### Candidates for a target formation energy among crystals that contain zirconium

Among 10 crystals that contain zirconium, one with a formation energy of −0.936 eV/atom, within 0.050 eV/atom, is sought. Calculations use PBEsol in VASP 6.6.1, one candidate per run. Volume per atom for each candidate, from earlier calculations:

```
candidate	structure	volume per atom (Å³)
Zr6C5	C2/m	13.97
Zr3CN2	P6_3/mmc	12.13
ZrWN	P4/nmm	14.20
CaZrPt6B	P4mm	15.69
ZrVMoSi6	P2	13.98
ZrVSi2	Pmmm	15.07
ZrNiPt2Si4	Pm	15.21
ZrTa2	I4/mmm	19.17
ZrTi3Si4Ge4	C2	15.26
ZrCuO3	R-3	11.34
```

For crystals that contain zirconium, earlier results show that those with a larger volume per atom mostly have a higher formation energy. The next candidate is chosen on this basis.

ZrVSi2 is calculated first. Its formation energy is −0.413 eV/atom.

The result is above the target, so the next candidate has a smaller volume per atom: Zr6C5, at 13.97 Å³. It gives −0.915 eV/atom.

This crystal satisfies the requirement, so no further candidates are checked. Total: two runs.